The task: find the pressure at which the band gap of MgCdSn2O6 (R3) comes to 2.392 eV, within 0.010 eV. The runs use r2SCAN in VASP. The structures were relaxed beforehand with PBEsol, a different method. Each run must use one of the listed settings. These are 0, 2.5, 5 and 10 GPa.

Run one is at 10 GPa. It yields 2.676 eV. Because the first run sat at the end of the range and came out too high, only one side can be searched. 2.5 GPa is tried next. It yields 2.469 eV. A straight line through the last two runs reaches the target near -0.3 GPa. The closest available setting is 0 GPa. It gives 2.390 eV. Close enough. The target of 2.392 eV is reached, and the search ends after three runs.